# Adjustment of the biaxial strain in the (0001) plane to reach a chosen strain normal to the plane for ZnBeS2 (P3m1)

Target: a strain normal to the plane of -1.3 % for ZnBeS2 (P3m1), within 0.1 %. The setting varied is biaxial strain in the (0001) plane, and each run is carried out with MACE-MPA-0 in MACE 0.3.16. Only the settings -3, -1.5, +1.5 and +3 % are available for runs in this workflow.

A first calculation at -3 % returns 1.5 %. Because a crystal that is stretched in a plane usually gets thinner across it and the current value is too high, the workflow selects -1.5 % as the next setting. It returns 0.7 %. The step was not large enough. Going on to +3 % gives -1.3 %. This lies within the tolerance, so the search ends.